At which biaxial strain in the (001) plane does the density of Sn2SeS3 (Imm2) come to 4.705 g/cm³, within 0.006 g/cm³? We answered this with PBEsol calculations in GPAW 26.7.0. Only -0.75, 0, +0.75 and +1.5 % are available as settings for the runs.

The run at 0 % gives 4.784 g/cm³.

It is known that stretching a crystal usually lowers its density. The result so far was too high, so the next setting was +0.75 %. This gave 4.744 g/cm³.

A straight line through the last two runs points to about +1.48 %. The run at +1.5 %, the nearest setting, gives 4.706 g/cm³.

The search ends at +1.5 %, which gives 4.706 g/cm³. This took three runs.